Among 12 crystals that contain aluminium, we searched for one with a band gap of 0.52 eV, within 0.06 eV, calculating the band gap with PBE+D3 in CP2K 2026.2 for one candidate at a time.

Prior calculations supplied the volume per atom for the candidates, which is tabulated as follows.

\begin{tabular}{lrr}
\hline
candidate & structure & volume per atom (Å³) \\
\hline
AlB5As6 & P-62m & 19.659 \\
SrAlSiH & P3m1 & 18.779 \\
Al3Ga3Sb4As2 & Pc & 27.691 \\
La2LuAlO6 & C2/m & 12.865 \\
Al4BiAs3 & P3m1 & 25.422 \\
Al2SbAs & P3m1 & 26.436 \\
Al2In3SbAs4 & R3m & 27.933 \\
AlGaIn2O6 & P-6m2 & 11.593 \\
AlBP2 & P1 & 15.910 \\
GaAlP2 & P4/mmm & 16.459 \\
Al4SbAs2P & Cm & 23.924 \\
AlGaBi2 & R3m & 33.063 \\
\hline
\end{tabular}

Among crystals that contain aluminium, a larger volume per atom had mostly gone with a smaller band gap in earlier results, and this was used to select the next candidate.

1. The search started with AlGaBi2 and obtained 0.00 eV.
2. This result was too low, so a crystal with a smaller volume per atom was taken next: Al2In3SbAs4, with 27.933 Å³, gave 0.00 eV.
3. The result fell short of the target, so a candidate with a smaller volume per atom was calculated next. For Al4SbAs2P, with 23.924 Å³, the result was 0.91 eV.
4. From a straight line through the two latest results, the target was expected near a volume per atom of 25.642 Å³. We therefore calculated Al4BiAs3, with 25.422 Å³, and obtained 0.00 eV.

The search terminated after four runs without identifying the wanted crystal. Its volume per atom was constrained by the results and the guiding rule to lie between 23.924 Å³ and 25.422 Å³, yet the untried candidates all lay outside this range. The result closest to it was 0.91 eV, obtained for Al4SbAs2P.